Which of the crystals of space group Pmmn that contain germanium reaches the target maximum atomic spin moment

The study searches 9 crystals of space group Pmmn that contain germanium for one with a maximum atomic spin moment of 2.20 μB, within 0.09 μB. We compute the maximum atomic spin moment for one candidate after another, using PBE in VASP.

Each candidate already has a calculated volume per atom, shown in the table.

```
candidate	volume per atom (Å³)
Zr2HfMn2Ge6	17.02
Zr3Mn2Ge6	17.11
SrFe2Ge2	18.41
Ni2GeAs	14.26
Lu2NiPdGe2	17.89
Rb3Cr2HgGe2	37.41
K3CoGe4	29.82
Ni6Mo2Ge3	12.81
Cs3CoGe4	36.35
```

Earlier work on crystals of space group Pmmn that contain germanium shows the maximum atomic spin moment mostly rising together with the volume per atom, so candidates with a larger volume per atom are expected to have a larger maximum atomic spin moment. The first candidate is Zr2HfMn2Ge6, and its maximum atomic spin moment comes out as 2.04 μB. The value falls short, so we move to SrFe2Ge2, with a larger volume per atom of 18.41 Å³. It returns 2.19 μB. It is the crystal the search is after, so no further candidate is checked.